# Search for a target mean nearest-neighbour distance among crystals that contain oxygen

This section identifies which of 12 crystals that contain oxygen has a mean nearest-neighbour distance of 1.779 Å, within 0.030 Å. The mean nearest-neighbour distance is calculated for one candidate at a time with PET-OMat-S in UPET 0.3.1.

Already known for all candidates is the mean atomic mass, shown in the table below.

| candidate | structure | mean atomic mass (u) |
|---|---|---|
| Li2FeO4 | Cmcm | 19 |
| AlPO4 | P3_221 | 20 |
| TaWO5 | Amm2 | 64 |
| SrPtS2O | Cmcm | 73 |
| Li2NbSbO6 | R3 | 32 |
| AlPO4 | P3_121 | 20 |
| Fe2SnPbO6 | P4/mmm | 53 |
| Li2IrOsO6 | R3 | 49 |
| ScInO3 | I4/mcm | 42 |
| TaPb2BiO6 | P4/mmm | 90 |
| Li6VPO8 | Pm | 16 |
| Y2TiMnO6 | P2_1/m | 38 |

For crystals that contain oxygen, previous results show a larger mean nearest-neighbour distance in most cases where the mean atomic mass is higher. This relation directs the search.

1. Calculated first, TaPb2BiO6 has a mean nearest-neighbour distance of 2.240 Å.
2. The value lies above the target. The search therefore moves to Li2IrOsO6, with a lower mean atomic mass of 49 u, and obtains 1.934 Å.
3. Joining the two latest results by a straight line gives a mean atomic mass of roughly 28 u for the target. Among those left, Li2NbSbO6 (32 u) is nearest, and its result is 1.986 Å.
4. Contrary to the guide, the result for Li2NbSbO6 lies further from the target. The mean atomic mass alone does not decide the outcome, so the search proceeds. As the result exceeds the target, the next candidate has a lower mean atomic mass. This is Li6VPO8, at 16 u, which gives 1.768 Å.

This crystal thus meets the target of 1.779 Å within the tolerance and ends the search after four runs.